We seek, among 15 films with (100) faces, a crystal whose ionisation energy equals 8.5 eV to within 0.1 eV, calculating the ionisation energy of each candidate in turn with VASP 6.6.1 using LDA. Earlier calculations provide the band gap for every candidate, as summarised below.

| candidate | crystal structure | film | band gap (eV) |
|---|---|---|---|
| GaIn2P3(100) | Imm2 | 4.0 Å | 1.6 |
| ZnHgF4(100) | Cmmm | 7.0 Å | 1.7 |
| Sr2HfSnO6(100) | I4/m | 5.6 Å | 3.0 |
| CsPbBr3(100) | I4/mcm | 15.9 Å | 2.0 |
| TaNbO5(100) | Pmn2_1 | 3.8 Å | 2.7 |
| CO2(100) | P4_12_12 | 8.0 Å | 4.3 |
| Ga2O3(100) | C2/m | 11.8 Å | 2.4 |
| Bi2Se3(100) | Pnma | 17.5 Å | 0.9 |
| ScInN2(100) | C2/m | 20.4 Å | 1.6 |
| SnSiO4(100) | P-42_1m | 6.7 Å | 2.0 |
| GaTlSe2(100) | I4/mcm | 11.7 Å | 0.5 |
| Al2InAs3(100) | I-4m2 | 6.1 Å | 0.2 |
| NaAg2SbS4(100) | I-42m | 15.2 Å | 0.8 |
| BaBiClO2(100) | Cmcm | 11.6 Å | 1.8 |
| HfSnO4(100) | Cmmm | 10.1 Å | 1.2 |

Among films with (100) faces, earlier results indicate that a larger band gap mostly goes together with a higher ionisation energy, which served as a guide in selecting the next candidate.

The first candidate is Sr2HfSnO6(100), whose ionisation energy comes out as 5.7 eV. Because the last value is too low, CO2(100) is chosen next for its larger band gap of 4.3 eV, yielding 8.5 eV. The crystal thus satisfies the requirement, and the search concluded after two runs.